**Tuning the minimum optical phonon frequency of BaLiF3 (cubic perovskite) by varying the shear strain between [110] and [001]**

The aim was a minimum optical phonon frequency of 125.7 cm⁻¹ for BaLiF3 (cubic perovskite), within 0.9 cm⁻¹, by varying the shear strain between [110] and [001]. Calculations used MACE-MPA-0+D3(BJ) in MACE 0.3.16. Only 0, +1.5, +3 and +4.5 % are available as settings for the runs.

We started at 0 %. This gives 131.7 cm⁻¹. An extreme setting was tried first. It gave a value that was too high, which left settings on one side only. The second run, with +3 %, gave 120.0 cm⁻¹. A straight line through the last two runs reaches the target at about +1.5 %. The nearest available setting is +1.5 %, which gives 126.0 cm⁻¹. This lies within the tolerance, which ends the search after three runs.

All runs described above are collected in the following table, in order.

```
strain (%)	min. optical phonon at Γ (cm⁻¹)
0	131.7
3	120.0
1.5	126.0
```